The aim is to find the biaxial strain in the (001) plane that brings the mean nearest-neighbour distance of La2ZnAu (P4/mmm) to 3.2848 Å, with a tolerance of 0.0010 Å. Runs were done with PBE in VASP 6.6.1. The available settings are limited to 0, +0.8, +1.6 and +2.4 %.

A first calculation was made at 0 %, giving 3.2684 Å.

The value so far is too low. Since stretching a crystal usually moves its atoms apart, the next run uses +1.6 %, which gives 3.2845 Å.

With this, the tolerance is satisfied and the search was stopped.